**Searching crystals of space group R-3m for a given formation energy**

Question: which of 12 crystals of space group R-3m has a formation energy of −2.34 eV/atom, within 0.07 eV/atom? Formation energy was calculated one candidate at a time with r2SCAN in VASP.

Earlier calculations give the following mean nearest-neighbour distances for the candidates:

\begin{tabular}{lr}
\hline
candidate & mean nearest-neighbour distance (Å) \\
\hline
Zr2Hf3N5 & 2.247 \\
Hf7CN6 & 2.256 \\
MgZnO2 & 2.107 \\
CuPF4 & 1.872 \\
LaMgPO & 2.447 \\
NaCoO2 & 2.027 \\
KBiO2 & 2.520 \\
NaGaSe2 & 2.708 \\
YHg & 3.123 \\
In2TeS & 2.924 \\
VGaS2 & 2.420 \\
GaInAs2 & 2.717 \\
\hline
\end{tabular}

The choice is guided by earlier results for crystals of space group R-3m, where a larger mean nearest-neighbour distance mostly came with a higher formation energy.

Starting with Zr2Hf3N5, the formation energy comes out as −2.00 eV/atom.

Too high. Moving to a smaller mean nearest-neighbour distance, I ran MgZnO2 (mean nearest-neighbour distance 2.107 Å) and got −2.30 eV/atom.

That is close enough to −2.34 eV/atom to be within the tolerance, so this crystal is the one sought.